This search looks for the biaxial strain in the (11-20) plane at which the mean nearest-neighbour distance of Pt6SiGe2 (P-6) comes to 2.4697 Å, to within 0.0010 Å. MACE-MPA-0 calculations, run in MACE. Runs are possible only at -2.4, -1.6, -0.8 and 0 %.

At −0.8 % the result is 2.4875 Å. As stretching a crystal usually moves its atoms apart, a value that is too high calls for a step toward −1.6 %. That run gives 2.4785 Å. The last two runs put the target at about −2.38 % on a straight line. The closest setting, −2.4 %, gives 2.4696 Å. This result is close enough to 2.4697 Å, and the search ends.